# Search across crystals that contain bismuth for a given mean nearest-neighbour distance

The aim is to find, among 14 crystals that contain bismuth, one with a mean nearest-neighbour distance of 1.9747 Å within 0.0400 Å. Candidates are calculated one by one using r2SCAN+rVV10 in VASP 6.6.1. The candidates, with their known values of mean atomic mass, are as follows.

```
candidate,mean atomic mass (u)
Sc2TlBi3 (P-6m2),153.5
GeBi2S4 (I-4m2),88.4
BiSb3Te2Se4 (Cm),114.5
Ge2Bi2Te5 (P-3m1),133.5
GeBiSbTe4 (Cm),130.5
ScGe2BiTe5 (R3m),115.2
ScBiTe2S (R3m),108.2
BiO2 (fluorite),80.3
MnBiO3 (R3),62.4
PbBiSbSe4 (R3m),122.0
GeBi3SbTe7 (P3m1),142.9
Sc3Ge2BiTe8 (Pm),107.9
LaAl2BiO6 (P-3m1),49.8
RbBi2 (cubic Laves),167.8
```

Earlier results for crystals that contain bismuth show that those with a higher mean atomic mass mostly have a larger mean nearest-neighbour distance, and this guides the choice of the next candidate. The search starts with BiSb3Te2Se4. Its mean nearest-neighbour distance comes out at 2.8979 Å. Too high. The next choice is LaAl2BiO6, whose mean atomic mass of 49.8 u is lower, and it yields 1.9575 Å. The value is close enough to 1.9747 Å, so this is the crystal required.